# Screening crystals of space group I2_12_12_1 for a chosen effective electron mass

Which of 8 crystals of space group I2_12_12_1 has an effective electron mass of 0.89 mₑ, within 0.03 mₑ? The effective electron mass is computed one candidate at a time with LDA in CP2K. Previous calculations provide the minimum direct gap for each candidate, listed below.

| candidate | minimum direct gap (eV) |
|---|---|
| AsNO | 3.585 |
| MgSnAsP | 0.987 |
| PNO | 5.631 |
| GaAgSeS | 0.510 |
| MgPbAsP | 0.317 |
| MgSiAsP | 1.301 |
| AlAgSeS | 1.451 |
| MgGeAsP | 1.248 |

For crystals of space group I2_12_12_1, previous calculations show minimum direct gap and effective electron mass mostly rising together: a larger minimum direct gap, a larger effective electron mass. The choice follows from that. Starting with MgGeAsP: 0.12 mₑ. Too low. A larger minimum direct gap should help, so the next candidate is PNO, with a minimum direct gap of 5.631 eV. It gives 0.87 mₑ. So this one matches 0.89 mₑ, and the search ends here.